For Ge2Sn4Te3Se3 (P2/m), a lattice parameter b of 4.2558 Å is targeted, with a tolerance of 0.0050 Å. The pressure is varied, and each setting is calculated with r2SCAN in VASP. Runs could be carried out at 0, 1, 2 and 4 GPa and at no other setting.

The search begins at 0 GPa, which gives 4.2831 Å. The last result was too high. The correction follows from the fact that pressure usually shortens the lattice parameters. The next run was made at 2 GPa. This gave 4.2334 Å. The last two runs suggest, by a linear estimate, a setting of about 1.1 GPa. The closest available one is 1 GPa. It gives 4.2563 Å. This value is within the tolerance. The search ends after three runs.

The runs described above are summarised below in chronological order.

```
pressure (GPa)	b (Å)
0	4.2831
2	4.2334
1	4.2563
```